Effect of strain along [010] under uniaxial stress on the density of TaNbCN (Pmm2)

The search determines the strain along [010] under uniaxial stress at which the density of TaNbCN (Pmm2) reaches 11.06 g/cm³ to within 0.01 g/cm³, using PET-OMat-S calculations in UPET. Results are available solely for -2, -1, 0, +1 and +2 %.

At 0 % the result is 10.99 g/cm³. It is known that stretching a crystal usually lowers its density. As the value obtained so far is too low, -1 % is chosen next and yields 11.06 g/cm³. This is within the tolerance of the target, and the search ends.